# Finding the shear strain between [001] and [010] at which HfSiGe2Sn4O16 (Fmmm) reaches a set effective hole mass

This search looks for the shear strain between [001] and [010] at which the effective hole mass of HfSiGe2Sn4O16 (Fmmm) equals 1.985 mₑ within 0.006 mₑ. Each run is a PBE calculation in VASP 6.6.1. The available settings are 0, +1.2, +2.4 and +3.6 %. I cannot run the calculation at any other value.

Starting at +1.2 %, I get 1.951 mₑ.

Too low so far. I need a second point to see the direction, and the run at +3.6 % gives 2.069 mₑ.

A straight line through the last two runs reaches the target at about +1.9 %. The nearest available setting is +2.4 %, which gives 1.984 mₑ.

This result is close enough to the target of 1.985 mₑ, and I end the search after three runs.